The task is to find the biaxial strain in the (010) plane at which the density of Al4Ga3As5P2 (Cm) reaches 3.98 g/cm³, within 0.01 g/cm³. This is answered by calculations with PET-OMat-S in UPET. Only the settings -3, -2, -1 and 0 % are available for the runs.

The initial calculation at 0 % yields 3.92 g/cm³. It is known that stretching a crystal usually lowers its density. As the value so far is too low, the next setting lies on the side this indicates, and the run at -1 % gives 3.98 g/cm³. The result agrees with the target of 3.98 g/cm³ within the tolerance, so the search is complete after two runs.